We want the biaxial strain in the (0001) plane at which Sc5PtSb3 (P6_3/mcm) has a density of 6.66 g/cm³. A deviation of up to 0.01 g/cm³ is acceptable. The calculations use PBE in VASP. The allowed settings are -1.5, 0, +1.5 and +3 %, and no others.

The first run is at +3 %. It gives 6.38 g/cm³. We have a value that is too low. It is known that stretching a crystal usually lowers its density. That points the search toward 0 %. With 0 % we obtain 6.64 g/cm³.

The value moved toward the target without reaching it. So we go further, to -1.5 %. The result is 6.66 g/cm³. The tolerance is met. The search took three runs.